Finding a crystal with a set minimum direct gap among films that contain boron

This section searches 10 films that contain boron for a minimum direct gap of 0.97 eV, within 0.06 eV. Each candidate is calculated in turn with PBEsol in VASP.

The following table gives the mean nearest-neighbour distance of each candidate. The values come from earlier calculations.

```
candidate        crystal structure                   film  mean nearest-neighbour distance (Å)
Al2BAsP2(100)                 Imm2                  5.5 Å                                 2.11
Al2B3As5(11-20)                R3m                  3.6 Å                                 2.07
InBAsP(100)                 Pmn2_1                  3.7 Å                                 2.07
BN(11-20)                 wurtzite                 10.2 Å                                 1.51
La3B3S2O7(010)                   –  8 Å, S at the surface                                 1.63
In2BAs3(11-20)                P3m1                  8.0 Å                                 2.33
GaBSbAs(11-20)                 R3m                  3.8 Å                                 2.16
InBP2(11-20)                   R3m                  5.4 Å                                 2.07
Al2InBP4(11-20)               P3m1                  5.6 Å                                 2.21
InBSbP(11-20)                 P3m1                  7.8 Å                                 2.15
```

Within films that contain boron, the minimum direct gap is mostly smaller where the mean nearest-neighbour distance is larger. This rule from earlier results directs the search.

A first calculation for InBAsP(100) yields a minimum direct gap of 1.63 eV. Too high a value calls for a larger mean nearest-neighbour distance. The next candidate is Al2InBP4(11-20), at 2.21 Å. The result is 0.37 eV. The straight line through the last two results points to a mean nearest-neighbour distance of about 2.14 Å. The next candidate is InBSbP(11-20), at 2.15 Å. Its value is 0.96 eV. This value is close enough to the target. No further crystal is checked.